Search over share of Cd replaced by Zn for a target density in Cd4Te2SeS (Cm)

To find the share of Cd replaced by Zn at which the density of Cd4Te2SeS (Cm) comes to 5.61 g/cm³ within 0.01 g/cm³, we ran PBEsol calculations in VASP. Calculations could be set up at 0, 12.5, 50, 87.5 and 100 % and at no other settings.

The search began at 100 %. The result was 5.36 g/cm³. After the first run at the end of the range gave too low a value, the only settings left were on one side of it. We ran 87.5 % next. The result was 5.40 g/cm³.

The last two runs, joined by a straight line, pointed to about 22 %. The next run was at 12.5 %, the nearest available setting, and gave 5.59 g/cm³. A straight line through the last two runs reached the target at about 5 %. The nearest available setting was 0 %, which gave 5.61 g/cm³. That result met the target of 5.61 g/cm³, and no further runs were made.